### Candidate search for a given maximum zone-centre phonon frequency without LO shift among crystals of space group Pmmm

The question is which of 9 crystals of space group Pmmm reaches a maximum zone-centre phonon frequency without LO shift of 173 cm⁻¹ within 8 cm⁻¹. Calculations with LDA in CP2K 2026.2 address one candidate at a time.

Earlier calculations give the following values of volume per atom for the candidates.

\begin{tabular}{lr}
\hline
candidate & volume per atom (Å³) \\
\hline
CsKCa2P2 & 33.6 \\
CsKCa2As2 & 35.8 \\
ZrAlB4 & 9.1 \\
CsCdI2Br & 36.4 \\
GaCdCu & 17.3 \\
Pb4TeSe2S & 27.6 \\
CsKCa2Sb2 & 42.3 \\
Ti2SiGe & 14.5 \\
AlGaCu & 15.5 \\
\hline
\end{tabular}

For crystals of space group Pmmm, earlier results indicate that maximum zone-centre phonon frequencies without LO shift mostly fall as volumes per atom rise. Candidates are chosen accordingly. Starting with CsKCa2P2, the calculation gives 268 cm⁻¹. Above target. CsCdI2Br, whose volume per atom is larger at 36.4 Å³, gives 170 cm⁻¹. This is the crystal that was sought. The search ends.